Of 12 crystals that contain molybdenum, which reaches a Debye temperature of 266 K, within 20 K? Calculations with PET-OMAD-S in UPET 0.3.1 answer this, one candidate at a time. The table gives the volume per atom of every candidate from earlier calculations.

| candidate | volume per atom (Å³) |
|---|---|
| Mo2SbAs (P-6m2) | 17.314 |
| HfTaMoC3 (Imm2) | 11.057 |
| BaMo2PbO8 (I-4) | 15.579 |
| Mo3P2C (R32) | 12.822 |
| La3Mo2N3O4 (Immm) | 13.451 |
| Zr3MoC4 (C2/m) | 11.930 |
| TaMoN2 (Pmma) | 10.133 |
| Ti3Mo3C2O4 (P-3m1) | 10.030 |
| ZrHfMo4N6 (P312) | 10.424 |
| MoPbO4 (I4_1/a) | 14.729 |
| Re3MoO12 (Im-3m) | 13.272 |
| HfMoN (I-4m2) | 13.163 |

The choice is guided by earlier results for crystals that contain molybdenum: a larger volume per atom usually comes with a lower Debye temperature. Starting with La3Mo2N3O4 gives a Debye temperature of 388 K. Too high. Next is a crystal with a larger volume per atom: BaMo2PbO8, at 15.579 Å³. It gives 254 K. This is within the tolerance, and the search stops at this crystal after two runs.